This entry searches 8 crystals of space group P3m1 that contain selenium for a bulk modulus of 51.94 GPa within 0.60 GPa. Each candidate is calculated in turn with WC in SIESTA. The table lists the volume per atom of every candidate, taken from earlier calculations.

```
candidate   volume per atom (Å³)
Zn2TeSe                    25.15
MgHgSe2                    28.31
ZnHgTeSe                   28.98
Hg2SeS                     27.54
Mg2HgTe2Se                 31.90
Zn2HgTe2Se                 28.90
Zn3CdSeS3                  21.61
CdHgSeS                    27.35
```

Earlier results for crystals of space group P3m1 that contain selenium show that those with a larger volume per atom mostly have a lower bulk modulus. This trend guides the choice of candidates, and it applies only to crystals of space group P3m1 that contain selenium. Zn3CdSeS3 comes first and gives 67.84 GPa. This is too high, so a crystal with a larger volume per atom is next: CdHgSeS, with 27.35 Å³. It gives 58.63 GPa. The last two results, joined by a straight line, point to a volume per atom of about 31.52 Å³. Of the remaining crystals, Mg2HgTe2Se (31.90 Å³) is nearest, with 41.45 GPa. By linear estimate from the last two results, the target lies near a volume per atom of 29.12 Å³. The closest remaining candidate, ZnHgTeSe at 28.98 Å³, gives 51.65 GPa. This crystal is the one sought, and the search ends after four runs.